For LaYO3 (C2/m), the biaxial strain in the (001) plane giving a volume per atom of 15.11 Å³ within 0.03 Å³ is sought through SevenNet-0 calculations in SevenNet. We considered exclusively the values -3, -2, -1 and 0 %.

A first calculation at 0 % returns 15.33 Å³. At this stage the result is too high. It is known that stretching a crystal usually gives it more volume. The search therefore moves to -2 %, which yields 14.89 Å³. From a straight line through the two latest results, the target lies near -1.0 %. We use -1 %, the closest setting, and obtain 15.11 Å³. Since this matches the target of 15.11 Å³ within the tolerance, no further runs are needed.